**Searching crystals that contain nitrogen for a target electronic permittivity**

We search 12 crystals that contain nitrogen for an electronic permittivity of 6.82 within 0.20, computing one candidate at a time with PBE in Quantum ESPRESSO 7.5. You start from structures that were already relaxed with PBEsol.

Previous calculations supply the band gap of all candidates, listed below.

```
candidate	structure	band gap (eV)
Sc2InN3	P-3m1	1.042
ZrNF	half-Heusler	3.245
AlBN2	Pmn2_1	4.149
HfNF	half-Heusler	4.020
ScInN2	R-3m	1.895
YScInN3	P3m1	1.188
GaAlN2	Pmn2_1	2.950
Al2InN3	P-3m1	2.571
YScN2	P3m1	1.254
Si3N4	P6_3/m	4.320
Al6P5N	P31m	1.515
Si2GeN4	spinel	3.225
```

We pick candidates with a simple rule that holds for crystals that contain nitrogen: a larger band gap usually comes with a lower electronic permittivity.

The first candidate is ScInN2, and its electronic permittivity comes out as 8.97.

The result lies above the target. You move to a larger band gap and pick ZrNF (3.245 eV), which yields 6.74.

That matches the target of 6.82, and the search ends after two runs.